Problem: which of 9 crystals that contain silver has a bulk modulus of 17 GPa, within 3 GPa? The bulk modulus is calculated with PBE in GPAW 26.7.0, one candidate at a time. Known formation energies of the candidates, from earlier calculations, are listed below.

| candidate | formation energy (eV/atom) |
|---|---|
| LiAgBrCl (P4/mmm) | -1.0423 |
| Cs2GaAgCl6 (P-3m1) | -1.4109 |
| CeCuAgGe2 (I-4m2) | -0.4156 |
| NbAg3S4 (P-43m) | -0.5082 |
| Cu2AgSn (Heusler) | 0.0552 |
| InAgSn (P3m1) | 0.0522 |
| Ca3Ag3BiP2 (P-6) | -0.6648 |
| AgAu (R-3m) | -0.0460 |
| LiAlAg2 (P4/mmm) | -0.1890 |

Among crystals that contain silver, a higher formation energy has mostly gone with a higher bulk modulus in earlier results, so the search uses this as a guide.

Starting with AgAu, the result is 114 GPa. The result lies above the target, so Cs2GaAgCl6, whose formation energy is lower at -1.4109 eV/atom, is tried. It gives 10 GPa. The result lies below the target, so LiAgBrCl, whose formation energy is higher at -1.0423 eV/atom, is tried. It gives 35 GPa. Result: no crystal found. From the results so far and the rule that guided the search, the wanted crystal should have a formation energy between -1.4109 eV/atom and -1.0423 eV/atom, yet none of the untried candidates falls in that range. The closest result was that of Cs2GaAgCl6, with 10 GPa.